Searching crystals that contain vanadium for a chosen density

Task: among 8 crystals that contain vanadium, find one whose density is 7.67 g/cm³, within 0.30 g/cm³. The density comes from r2SCAN calculations in VASP, done one at a time. The known mean atomic masses of the candidates are listed below.

```
candidate,mean atomic mass (u)
VMoN2 (P-6m2),44
VSiC2 (P6_3mc),26
NaV2O5 (Pmmn),26
ZrVMnOs (F-43m),97
V2In (I4/mmm),72
NbVC2 (R-3m),42
V2FeW (Heusler),85
TiV3O8 (Immm),27
```

For crystals that contain vanadium, earlier results show that the density is mostly higher where the mean atomic mass is higher. This helps in choosing which candidate to try. First comes TiV3O8, with a density of 4.57 g/cm³. Since the value is too low, VMoN2 is chosen next for its higher mean atomic mass, 44 u. It gives 7.79 g/cm³. This crystal is the one that was looked for, and the search ends after two runs.